I looked among 10 crystals of four elements for a minimum direct gap of 3.67 eV, within 0.20 eV. The minimum direct gap was calculated for one candidate after another, with CAM-B3LYP in VASP. The structures used here were relaxed beforehand with PBEsol. The known mean atomic mass of the candidates is as follows.

```
candidate           mean atomic mass (u)
KIn3P2Te2 (P-4m2)                  87.59
Be2Cd3Se4S (I-4m2)                 70.32
In3AuP2Te2 (P-4m2)                107.32
NaIn3P2Te2 (P-4m2)                 85.57
Lu2NbVO8 (C2)                      51.81
In3AgP2Te2 (P-4m2)                 96.18
Be2Hg3Se4S (I-4m2)                 96.77
LiIn3P2Te2 (P-4m2)                 83.57
ScInAu2S4 (P222_1)                 85.24
Mg3Be2Se4S (I-4m2)                 43.89
```

I relied on a trend seen in earlier results for crystals of four elements: where the mean atomic mass is higher, the minimum direct gap mostly falls.

For the first candidate, Mg3Be2Se4S, the minimum direct gap is 7.28 eV. Too high, so I looked for a higher mean atomic mass and took KIn3P2Te2 (87.59 u). The result is 3.76 eV. So this is the crystal that the search was meant to find, reached after two runs.